Using pressure to adjust the volume per atom of MgAg (CsCl type)

Our task is to find the pressure that brings the volume per atom of MgAg (CsCl type) to 16.245 Å³, within 0.100 Å³. Each trial is a calculation with PBE, run in Quantum ESPRESSO. Not every setting can be computed. The runs are limited to 0, 4, 8, 12 and 16 GPa.

The search begins at 0 GPa, and this run gives 18.545 Å³.

Here the result is too high. Since pressure lowers the volume per atom, we can tell where to look rather than guess. The next run uses 8 GPa, and it yields 16.809 Å³.

From the last two points, a straight line predicts the target at roughly 10.6 GPa. At 12 GPa, the nearest available setting, we get 16.200 Å³.

At 12 GPa we obtain 16.200 Å³, and the target is met. In total the search took three runs.